**Which of the crystals that contain tin comes closest to the wanted minimum direct gap**

The search concerns 14 crystals that contain tin. The aim is to find one with a minimum direct gap of 3.623 eV ± 0.100 eV, calculating the candidates one at a time with LDA in GPAW 26.7.0. The geometries come from an earlier relaxation with PBE+D3(BJ).

Known values of mean atomic mass for the candidates are listed below.

```
candidate	mean atomic mass (u)
ZnCdSn2O4 (P4mm)	59.9
TiSnF8 (Cmmm)	31.9
ZrSnSe2S2 (P3m1)	72.0
HfSn2S6 (C2/m)	67.6
ZnSn5O6 (Pmm2)	62.9
TiSn4S10 (P-3m1)	56.2
Ca2SnPbF8 (P4mm)	46.5
SnSeS (Cc)	76.6
ZnSnO2 (P4mm)	54.0
ZnSnS2 (Cm)	62.1
MgCd2Sn3O6 (P4mm)	58.4
ZrSn4S10 (P-3m1)	59.1
ZrSnCl8 (P2)	49.4
HfSn3Se6S2 (P3m1)	89.4
```

The choice is guided by earlier results for crystals that contain tin. In these, a higher mean atomic mass mostly accompanies a smaller minimum direct gap.

The search starts with ZrSnCl8, which gives 2.233 eV. The value lies below the target. Next comes TiSnF8, which has a lower mean atomic mass, namely 31.9 u, and gives 3.632 eV. The result matches the target of 3.623 eV within the tolerance. This crystal is the one looked for.